The question in this part is which of 10 crystals that contain gallium has a minimum direct gap of 2.04 eV, within 0.10 eV, where the minimum direct gap is calculated for one candidate at a time with SCAN in VASP. Before these calculations, the structures of the crystals had been relaxed with a different method, PBE. The mean atomic mass of every candidate is already known and is listed in the table below.

```
candidate	structure	mean atomic mass (u)
Ga3InO6	R3	42
ScGaO3	R3c	33
AlGa3In4N8	Pm	50
LaYGa2O6	R32	46
ScGa3O6	R3	35
CaGa2P2	R-3m	48
Al2Ga3InN6	P3m1	38
Ga2CdO4	spinel	45
GaInN2	R3m	53
GaInO3	R32	47
```

Previous results for crystals that contain gallium reveal a tendency for a higher mean atomic mass to accompany a smaller minimum direct gap, and the candidates were chosen with this in mind.

The search begins with ScGaO3, for which the calculation gives 4.15 eV.

The value is above the target, so the search moves to a candidate with a higher mean atomic mass. This is Ga3InO6, whose mean atomic mass is 42 u, and it gives 2.51 eV.

From a linear estimate based on the last two results, the target lies at a mean atomic mass of about 45 u. I therefore chose Ga2CdO4, the nearest remaining candidate with 45 u, which gives 2.08 eV.

That is within the tolerance, which identifies this crystal as the one being searched for.